We determine, with PBE calculations in VASP 6.6.1, the biaxial strain in the (0001) plane that brings the mean nearest-neighbour distance of LaGdO3 (P3m1) to 2.3652 Å within 0.0008 Å. The available settings are limited to -2, -1, 0, +1 and +2 %.

We start at 0 %, which gives 2.3633 Å. So far the value is too low. The next setting, +1 %, is chosen on the side indicated by the fact that stretching a crystal usually moves its atoms apart, and it gives 2.3652 Å. The result lies within the tolerance, so the search stops here.